# A hunt through crystals of four elements for a given longitudinal speed of sound

Can one of 10 crystals of four elements reach a longitudinal speed of sound of 5.21 km/s? A match within 0.10 km/s counts. We test candidates one after another with PET-OMAD-S, run in UPET 0.3.1.

Earlier calculations supply one number per candidate: its volume per atom. The table gives these numbers.

```
candidate    structure  volume per atom (Å³)
Zn2Pb2Te3S          Pm                 29.07
Mg2GaIn3O8        R-3m                 12.25
Al3SbAs3P           Pm                 22.93
Mg2TiGeSe6          R3                 22.05
Ga6SbAsP4         C222                 21.77
In3BAs2P2          R3m                 23.11
AlIn5Sb4As2       P3m1                 31.44
Al5SbAs2P2         R3m                 22.95
Ti4AlGaC2        P-3m1                 13.48
Cd5Te2Se2S         R3m                 29.74
```

For crystals of four elements, earlier results point one way. When the volume per atom is larger, the longitudinal speed of sound is mostly lower. That helps decide which candidate to try. The first candidate is Zn2Pb2Te3S. Its longitudinal speed of sound comes out at 2.97 km/s. The result is below the target. We turn to a crystal with a smaller volume per atom: Ga6SbAsP4, at 21.77 Å³. Its result is 5.15 km/s. That is close enough to 5.21 km/s. The search among the crystals ends here.